Among 10 films with (010) faces that contain tungsten, one with a surface energy of 2.8 J/m² (tolerance 0.1 J/m²) is sought. Each candidate is calculated separately, SevenNet-0 in SevenNet. Each candidate's mean nearest-neighbour distance is already known from earlier calculations, as listed below.

| candidate | crystal structure | film | mean nearest-neighbour distance (Å) |
|---|---|---|---|
| TaW6(010) | Fmmm | 9.0 Å | 2.6810 |
| WP2(010) | Cmc2_1 | 11.1 Å | 2.2761 |
| W2MoSi5Ge(010) | Cm | 6.8 Å | 2.5488 |
| TaWSi4(010) | Cmmm | 11.9 Å | 2.5926 |
| WMo(010) | Cmmm | 11.1 Å | 2.6888 |
| TiTaW2(010) | Cmm2 | 9.0 Å | 2.6860 |
| TaWMo2(010) | Cmm2 | 9.1 Å | 2.6962 |
| NbW(010) | Cmmm | 9.1 Å | 2.7196 |
| WMoSi3Ge(010) | Amm2 | 6.9 Å | 2.5581 |
| VW3Si8(010) | Immm | 3.9 Å | 2.6002 |

Among films with (010) faces that contain tungsten, a larger mean nearest-neighbour distance has mostly gone with a higher surface energy in earlier results. The search uses this to pick candidates.

Starting with TaWMo2(010): 2.5 J/m². Below target. Next is NbW(010), with a larger mean nearest-neighbour distance of 2.7196 Å: 2.8 J/m². That is within the tolerance around the target of 2.8 J/m², so this crystal is the answer. The search took two runs.